Aim: the pressure that brings the lattice parameter a of CuSbSe2 (R3m) to 4.11 Å, within 0.01 Å. Method: PBE in GPAW 26.7.0. I can run the calculations only at the following settings: 0, 0.5, 1 and 2 GPa.

My first calculation is at 0 GPa, with a result of 4.18 Å. The last run left the value too high. Given that pressure usually shortens the lattice parameters, the next setting should be 0.5 GPa. With it I get 4.14 Å. I estimate the target at about 0.87 GPa with a straight line through the previous two runs. Running at 1 GPa, the nearest setting, I obtain 4.11 Å. The result lies within the tolerance. I end the search after three runs.